This experiment determines, with PBEsol in VASP, the biaxial strain in the (0001) plane at which Na2PdC2 (P-3m1) has a mean nearest-neighbour distance within 0.0020 Å of 1.9606 Å. The available settings are limited to -2, -1, 0, +1 and +2 %, and each run uses one of these.

First setting: -1 %. Result: 1.9418 Å. The current result is too low. It is known that stretching a crystal usually moves its atoms apart, so the search moves to 0 %, where the value is 1.9519 Å.

A straight line through the last two runs reaches the target at about +0.9 %. The nearest available setting is +1 %, which gives 1.9619 Å. The value is within the tolerance, which ends the search after three runs.